Biaxial strain in the (0001) plane required for a target density in Ga2In2Se3S (P3m1)

This record addresses the following question: at which biaxial strain in the (0001) plane does the density of Ga2In2Se3S (P3m1) reach 5.26 g/cm³, within 0.01 g/cm³? The answer is determined by calculations with LDA in CP2K. Calculations are available only at the following settings: -1.5, -1, -0.5 and 0 %.

Starting at -0.5 %, the value obtained is 5.29 g/cm³.

As stretching a crystal usually lowers its density, and the value obtained so far was too high, the search continued with 0 %. The result was 5.26 g/cm³. As the result falls within the tolerance, the search is complete.